The question was at which share of Ge replaced by Si the lattice parameter a of Co3NiGe2 (Pm) would reach 4.939 Å, within 0.007 Å, and we answered it with r2SCAN calculations in VASP. Only the settings 0, 25, 50, 75 and 100 % are admissible for the calculations.

We opened with a run at 0 %. It returned 4.987 Å. That first run, at the outermost setting, gave a value that was too high. Nothing lay past it, so we went the other way to 50 %, and the result was 4.938 Å. This was close enough to 4.939 Å, so no further runs were needed. By interpolation between the runs, the setting for exactly 4.939 Å was about 49.0 %.